## Adjusting the strain along [001] under uniaxial stress to obtain a target volume per atom for ZrTi3O8 (P-4m2)

Calculations with PBE in Quantum ESPRESSO were used to establish the strain along [001] under uniaxial stress at which ZrTi3O8 (P-4m2) attained a volume per atom of 12.32 Å³, with a tolerance of 0.01 Å³. The grid of settings comprised -3, -1.5, 0, +1.5 and +3 % only.

The first run, at 0 %, gave 12.39 Å³. The value obtained so far was too high. Since stretching a crystal usually gives it more volume, the next run used −3 %, which gave 12.24 Å³.

The straight line through the previous two runs crossed the target at about −1.4 %. At −1.5 %, the setting nearest to this, the value was 12.32 Å³. This was within the tolerance, and the search ended.